### Biaxial strain in the (001) plane needed for a chosen volume per atom in HfSiSn2O8 (Cmmm)

At which biaxial strain in the (001) plane does the volume per atom of HfSiSn2O8 (Cmmm) reach 11.6 Å³, within 0.1 Å³? Calculations with PBEsol in VASP are used to find out. The available settings are limited to -1.5, 0, +1.5 and +3 %.

The first run, at 0 %, gives 11.1 Å³. So far the result is too low, and stretching a crystal usually gives it more volume. That points to +3 %, and the run there gives 11.6 Å³. That is within tolerance of the target, so the search stops here after two runs.